**Target density for SrPt2 (cubic Laves) and the share of Pt replaced by Pd that gets there**

The question is at what share of Pt replaced by Pd the density of SrPt2 (cubic Laves) reaches 11.76 g/cm³, to within 0.20 g/cm³. It is answered by calculations with PET-OMat-S in UPET. The set-up allows 0, 25, 50, 75 and 100 % only, so any answer has to come from one of these.

Starting at 0 %, the result is 12.99 g/cm³. As the opening run used the end-most setting and the result was too high, the search can only go one way from here. 25 % gave 11.73 g/cm³. That is within the tolerance of the target, so the search stops here after two runs.